Among 14 crystals that contain lead, one with a volume per atom of 25.49 Å³, within 0.70 Å³, is sought. The volume per atom is obtained with LDA in CP2K, one candidate per run.

Known values of mean atomic mass for all candidates are listed here.

| candidate | mean atomic mass (u) |
|---|---|
| MgCdPb2N4 (I-4) | 75.89 |
| ZrSnPb2O6 (I4mm) | 72.03 |
| SiGePb2 (Pmm2) | 128.78 |
| ZnPbSe2 (P-4m2) | 107.63 |
| SnPbSeS (R3m) | 109.24 |
| Pb2SeS (Pmmn) | 131.36 |
| Zr2SiPb (Pmn2_1) | 104.43 |
| Pb5Te3Se2 (C2/m) | 157.67 |
| CaTi2PbO6 (P4mm) | 43.90 |
| Cd2SnPb2S5 (R3m) | 91.82 |
| ZnPbSe2 (P3m1) | 107.63 |
| Si3Ge5Pb2 (Imm2) | 86.18 |
| Hg3PbSe4 (P-43m) | 140.61 |
| Pb4Te3S (Pm-3m) | 155.46 |

To steer the search, the trend from earlier results for crystals that contain lead is used. Where the mean atomic mass is higher, the volume per atom is mostly larger as well.

1. The search starts with MgCdPb2N4, which gives 15.26 Å³.
2. Since the value is below the target, a crystal with a higher mean atomic mass is chosen next. This is Pb2SeS (131.36 u), which gives 25.72 Å³.

This is within the tolerance. The search ends after two runs with this crystal.